I go through 11 crystals of space group P4mm that contain oxygen one by one, calculating the minimum direct gap with HSE06 in VASP, until one is within 0.090 eV of 4.524 eV. The geometries come from an earlier relaxation with PBEsol. For all candidates the mean atomic mass is known beforehand, as listed here:

```
candidate   mean atomic mass (u)
TiPbSeO2                      73
Ti2SnPb3O9                    65
BaSrTi2O6                     42
TiPbSO2                       64
TiPbTeO2                      83
PbZrO3                        69
TiSnO3                        43
CaTiO3                        27
SrCaTi2O6                     32
Ba2TiPbO6                     63
NaNbO3                        33
```

Earlier results for crystals of space group P4mm that contain oxygen show that those with a higher mean atomic mass mostly have a smaller minimum direct gap. I use this to choose the next candidate.

1. First candidate: NaNbO3. Its minimum direct gap comes out as 4.042 eV.
2. Too low, so next a crystal with a lower mean atomic mass: CaTiO3, at 27 u. It gives 4.469 eV.

This is the crystal sought. Search finished after two runs.